To find the strain along [010] under uniaxial stress at which InAgBi (Imm2) has a transverse strain of -0.3 % (within 0.1 %), calculations were run with PBEsol using GPAW 26.7.0. Within this data set, results can only be looked up at -2, -1, +1 and +2 %.

The search starts at +2 %, where the result is -0.8 %. At this point the value is too low. The search continues on the side given by the fact that a crystal that is stretched in one direction usually shrinks across it, which leads to +1 % and a result of -0.4 %. With -0.4 % at +1 %, the target of -0.3 % is reached after two runs.